GaN (wurtzite): vary strain along [11-20] under uniaxial stress until the transverse strain is -0.18 % (tolerance 0.02 %). Calculated with PBE using VASP 6.6.1. Runs are available only at -1, -0.5, +0.5 and +1 %.

Initial setting -1 %, result 0.23 %. Because a crystal that is stretched in one direction usually shrinks across it, a value that is too high calls for a step toward +0.5 %. Run at +0.5 %: -0.11 %. A line through the last two results gives about +0.81 %. Nearest setting is +1 %, result -0.23 %. Neither +0.5 % nor +1 % gives a value within tolerance, although the target of -0.18 % lies between the two results and no setting exists between them. +1 % is nearer, at -0.23 %. Interpolated setting for the target: about +0.79 %.